The search covers 10 films that contain tellurium, with the aim of finding an ionisation energy of 5.165 eV (tolerance 0.030 eV). Candidates were calculated one after another with PBEsol in GPAW. Atomic positions and cell parameters were taken from earlier relaxations with r2SCAN.

For each candidate, the band gap is available from earlier calculations and is given in the following table.

| candidate | crystal structure | film | band gap (eV) |
|---|---|---|---|
| TiRuTe(110) | half-Heusler | 10.7 Å | 0.28 |
| GeSnTeSe(11-20) | R3m | 4.2 Å | 0.92 |
| HgCdTe2(11-20) | R3m | 9.4 Å | 0.96 |
| BeCd4Te3Se2(010) | Cm | 6.5 Å | 1.69 |
| ZnTe(110) | zinc blende | 17.5 Å | 1.53 |
| Pb2TeS(11-20) | R-3m | 8.9 Å | 1.11 |
| Mg5Te3Se2(100) | C2/m | 4.6 Å | 1.26 |
| Cd2TeSe(100) | P4/nmm | 8.3 Å | 0.99 |
| Zn2BeTeS2(010) | Imm2 | 3.9 Å | 2.15 |
| ZnHg2Te3(010) | Imm2 | 6.9 Å | 1.01 |

Within films that contain tellurium, earlier results link a larger band gap to a higher ionisation energy in most cases. The candidates were chosen on this basis. For Mg5Te3Se2(100), the first candidate, the calculated ionisation energy is 5.416 eV. This is above the target, so a crystal with a smaller band gap was chosen next: HgCdTe2(11-20), whose band gap is 0.96 eV. It gives 5.148 eV. This crystal meets the criterion, and the search stops here.